Goal for Zr3HfSe8 (C2/m): find the strain along [100] under uniaxial stress at which its mean nearest-neighbour distance reaches 2.6625 Å, within 0.0004 Å. We calculate this with PBEsol in VASP 6.6.1. The available settings are limited to -1.2, 0, +1.2 and +2.4 %, and the answer must be sought among these.

We started at -1.2 % and got 2.6546 Å. With the value too low and knowing that stretching a crystal usually moves its atoms apart, we step over to 0 %. That run gives 2.6578 Å. A straight line through the last two runs hits the target at about +1.8 %. The nearest available setting is +1.2 %, which gives 2.6610 Å. Good direction, too small a step. Going further to +2.4 % gives 2.6627 Å. That matches 2.6625 Å within the tolerance. Search finished.